We wanted to find the share of Mg replaced by Ca at which MgSe (wurtzite) had a lattice parameter a of 4.9321 Å, give or take 0.0400 Å. For that we ran MACE-MPA-0 in MACE. Only the settings 0, 25, 50, 75 and 100 % are admissible for the calculations.

We started at 25 % and got 4.3660 Å.
The value was below the target, but a single point did not show the direction, so we tried 50 % next and got 4.7469 Å.
The last change helped but fell short, so the next run went further, at 75 %, and gave 4.9092 Å.
That was within the tolerance, so we stopped there.